I search for the shear strain between [110] and [001] at which the mean nearest-neighbour distance of InN (zinc blende) comes to 2.1716 Å, accepting a deviation of 0.0010 Å. Each run is a MACE-MPA-0 calculation in MACE. For the calculations, I am limited to 0, +2.25, +4.5 and +6.75 %.

Starting at 0 %, I get 2.1918 Å.
Starting from the extreme setting gave a value that is too high, so I move inward to +4.5 %. The result is 2.1781 Å.
A straight line through the last two runs reaches the target at about +6.6 %. The nearest available setting is +6.75 %, which gives 2.1721 Å.
I am now within the tolerance of the target and stop after three runs.

I collect all of these runs in the following table, in the order in which I made them.

| strain (%) | mean nearest-neighbour distance (Å) |
|---|---|
| 0 | 2.1918 |
| 4.5 | 2.1781 |
| 6.75 | 2.1721 |